# Finding the biaxial strain in the (100) plane that gives HfTiAg (I4mm) a target Fermi velocity

For HfTiAg (I4mm), the biaxial strain in the (100) plane is varied until the Fermi velocity reaches 4.09 ×10⁵ m/s within 0.01 ×10⁵ m/s. All runs use PBEsol in VASP. The workflow accepts -1, -0.5, 0, +0.5 and +1 % as settings and no others.

Starting at 0 %, the run returns 4.03 ×10⁵ m/s. The value is below the target, and the direction is not yet known. A second run is made at -1 %, giving 4.08 ×10⁵ m/s. This is within the tolerance of the target, and the search ends after two runs.